# Finding the biaxial strain in the (010) plane that gives Zn2NiCu (Pmmm) a chosen mean nearest-neighbour distance

This record follows a search for the biaxial strain in the (010) plane that brings the mean nearest-neighbour distance of Zn2NiCu (Pmmm) to 2.498 Å, within 0.001 Å. All runs used vdW-DF-cx in SIESTA. Keep in mind that runs exist for -2.4, -1.2, 0, +1.2 and +2.4 % only.

The first run, at 0 %, gives 2.511 Å. The result is above the target. A single run does not tell us the direction, so a second one follows at +1.2 %, giving 2.503 Å.

A straight line through the last two runs reaches the target at about +1.9 %. The nearest setting available is +2.4 %, which gives 2.497 Å. This meets the target within the tolerance. In total the search took three runs.

All runs mentioned above appear in the table below, listed in the order in which they were made.

| strain (%) | mean nearest-neighbour distance (Å) |
|---|---|
| 0 | 2.511 |
| 1.2 | 2.503 |
| 2.4 | 2.497 |